We look for the biaxial strain in the (001) plane that gives ZrHfTi2O8 (Cm) a density of 5.19 g/cm³, to within 0.01 g/cm³. Each run is a SevenNet-l3i5 calculation in SevenNet 0.13.0. The choice of settings is fixed. Calculations can be done at -2.4, -1.6, -0.8 and 0 %, and at no other values.

The search begins at 0 %, with a result of 5.14 g/cm³. Here the result is too low. It is known that stretching a crystal usually lowers its density. Following this, we try −0.8 %. It yields 5.19 g/cm³. That is close enough to 5.19 g/cm³. The search stops after two runs.